# Search among crystals that contain barium for a given formation energy

One candidate at a time, LDA calculations in VASP give the formation energy of 16 crystals that contain barium, until one reaches -3.57 eV/atom within 0.10 eV/atom.

Earlier calculations give the volume per atom of each candidate, listed below.

```json
[
  {"candidate": "BaSrZr2O6", "structure": "Imm2", "volume per atom (Å³)": 13.851},
  {"candidate": "Ba6SiGeO2", "structure": "P4/mmm", "volume per atom (Å³)": 28.764},
  {"candidate": "Ba2HfTaO6", "structure": "Fm-3m", "volume per atom (Å³)": 13.579},
  {"candidate": "BaSiCO", "structure": "P3m1", "volume per atom (Å³)": 17.581},
  {"candidate": "Cs4Ba5Na3", "structure": "Amm2", "volume per atom (Å³)": 59.974},
  {"candidate": "Ba3TaGa3Si2O14", "structure": "P321", "volume per atom (Å³)": 13.846},
  {"candidate": "BaSrHf2O6", "structure": "Amm2", "volume per atom (Å³)": 13.682},
  {"candidate": "Ba2ZrSnO6", "structure": "Fm-3m", "volume per atom (Å³)": 14.063},
  {"candidate": "Ba6GeSnO2", "structure": "Fm-3m", "volume per atom (Å³)": 29.590},
  {"candidate": "Ba2ZrSnO6", "structure": "P4/mmm", "volume per atom (Å³)": 14.077},
  {"candidate": "BaFe2S4", "structure": "I4/m", "volume per atom (Å³)": 18.659},
  {"candidate": "BaLa2HfO6", "structure": "P2_1/c", "volume per atom (Å³)": 15.604},
  {"candidate": "Ba4ZrPb3O12", "structure": "Im-3m", "volume per atom (Å³)": 15.059},
  {"candidate": "BaSrCuO3", "structure": "Imm2", "volume per atom (Å³)": 15.169},
  {"candidate": "Ba2YTaO6", "structure": "C2/m", "volume per atom (Å³)": 14.478},
  {"candidate": "BaLiTeF", "structure": "P4/nmm", "volume per atom (Å³)": 22.861}
]
```

In crystals that contain barium, earlier results link a larger volume per atom mostly to a higher formation energy. This trend guides which candidate comes next. The search begins with Ba2ZrSnO6 (Fm-3m), at -3.18 eV/atom. Too high, so we move to a smaller volume per atom: Ba2HfTaO6, with 13.579 Å³, gives -3.58 eV/atom. With the target of -3.57 eV/atom met within tolerance, this crystal ends the search. In total, two runs were made.